At what biaxial strain in the (100) plane does PbClF (P4/nmm) reach a maximum zone-centre phonon frequency without LO shift of 297.72 cm⁻¹, to within 0.50 cm⁻¹? To find out, we run PBEsol calculations in the unnamed code at several settings. The set of settings that can be run is fixed to -3, -2, -1 and 0 %.

We start at 0 % and get 287.34 cm⁻¹. With the first run at the end of the range already too low, every remaining candidate lies on one side. The workflow picks −2 % and obtains 293.64 cm⁻¹.

Going by a straight line through the two latest results, the target should be at roughly −3.3 %. So we take −3 %, the nearest available, and obtain 297.85 cm⁻¹. This is within the tolerance of the target, so the search stops here.